## Crystals that contain nickel: selection by density

This section searches 14 crystals that contain nickel for one with a density of 9.14 g/cm³ to within 0.20 g/cm³, calculating the density of each candidate in turn with LDA in SIESTA 5.4.2.

For all candidates the mean atomic mass is available in advance, as listed below.

```
candidate            mean atomic mass (u)
Co2NiSi6 (P-3m1)                    38.34
TaNi3 (Pmmn)                        89.26
Y3Al3NiPd2 (P-6)                    68.80
GaNi (CsCl type)                    64.21
ScInNi2 (Heusler)                   69.29
TiNi2PtSi4 (Pm)                     59.08
In2NiBi2 (I4mm)                    141.26
Sc3NiC4 (Immm)                      30.20
Ni4CuAgSb2 (P4/mmm)                 81.21
Ni3Pd (Pmm2)                        70.62
ZnNiS4 (P2_1/c)                     42.05
NiSe (NiAs type)                    68.83
Ni5Pd3Si8 (Cm)                      52.34
LiAl2Ni (Heusler)                   29.90
```

Earlier results for crystals that contain nickel show that those with a higher mean atomic mass mostly have a higher density. This guides the choice of candidates.

1. LiAl2Ni is taken first. Result: 4.12 g/cm³.
2. The result is too low. Ni4CuAgSb2, with a higher mean atomic mass of 81.21 u, follows and gives 10.09 g/cm³.
3. From the last two results, a linear estimate places the target at a mean atomic mass of about 73.05 u. The candidate nearest to this is Ni3Pd, with a mean atomic mass of 70.62 u. It gives 10.42 g/cm³.
4. Contrary to the rule, Ni3Pd lies further from the target than the previous candidate, so the mean atomic mass does not determine the result alone. Since the result exceeds the target, the search turns to TiNi2PtSi4, whose mean atomic mass is lower, at 59.08 u. Its result is 7.41 g/cm³.
5. By a linear estimate, the target corresponds to a mean atomic mass of roughly 65.71 u. Of those left, GaNi, at 64.21 u, is the closest and yields 9.22 g/cm³.

This meets the target within the tolerance, and the search among the crystals ends here.